### Search over biaxial strain in the (001) plane for a target volume per atom of SrAg2 (Imma)

At which biaxial strain in the (001) plane does the volume per atom of SrAg2 (Imma) reach 26.89 Å³, within 0.04 Å³? Calculations with PBE in VASP answer this. The available settings are limited to 0, +1, +2 and +3 %.

The search begins at +3 %, which gives 27.18 Å³. So far the value is too high. It is known that stretching a crystal usually gives it more volume. This points to +1 % as the next setting. The result is 26.62 Å³. A linear estimate from the last two runs puts the target at about +2.0 %. The closest setting on offer is +2 %. It gives 26.91 Å³. This meets the target of 26.89 Å³. The search took three runs.